Matching a target change in volume per atom within a set of point defects in crystals that contain selenium

Sequential PET-MAD-S 1.6 calculations in UPET are used to identify, among 15 point defects in crystals that contain selenium, a crystal with a change in volume per atom of 1.61 % within 0.10 %. Earlier calculations give the distance to the site's neighbours of each candidate:

```
candidate   crystal structure                                                                defect  mean distance to neighbours (Å)
HgSe              zinc blende                                            Al-doped, cell of 32 atoms                             2.44
Ir2Se3                   Pbcn                                                              6.25% Co                             2.45
Ti3Se4                 P6_3/m                                            Hf-doped, cell of 28 atoms                             2.65
Li2In2SeS3                 C2                                                              12.5% Sn                             2.47
Na2LiCuSe2              P-6m2                                            Br-doped, cell of 54 atoms                             2.80
PtTeSe                   P3m1                                            Bi-doped, cell of 27 atoms                             2.77
ZnCuSe2                   R3m                                                               7.14% P                             2.28
ZnHgSe2                  P3m1                                            Ga-doped, cell of 32 atoms                             2.48
AlCuSe2                 I-42d                                            Cd-doped, cell of 40 atoms                             2.62
ZnIn2Se4                  I-4  Mg-doped, +0.75% biaxial strain in the (001) plane, cell of 35 atoms                             2.57
Cu2SeBr                   R3m                                                              14.3% Cl                             2.38
TiSn3Se4S4                 Cm                                            Br-doped, cell of 24 atoms                             2.86
PbSe                rock salt                                             I-doped, cell of 32 atoms                             3.31
SnPb5Se2S4                 Cm                                            Bi-doped, cell of 36 atoms                             2.91
Cd2SnSe2S                P3m1                                                                25% Ga                             2.76
```

Previous results for point defects in crystals that contain selenium establish a tendency for the change in volume per atom to be larger where the distance to the site's neighbours is larger. The search makes use of this. For Ga-doped ZnHgSe2, the first candidate, the calculated change in volume per atom is 0.36 %. The last value lies below the target. Moving to a larger distance to the site's neighbours, Bi-doped PtTeSe (2.77 Å) is calculated, and 1.59 % is obtained. As this result lies within tolerance of the target value, this crystal is the one sought.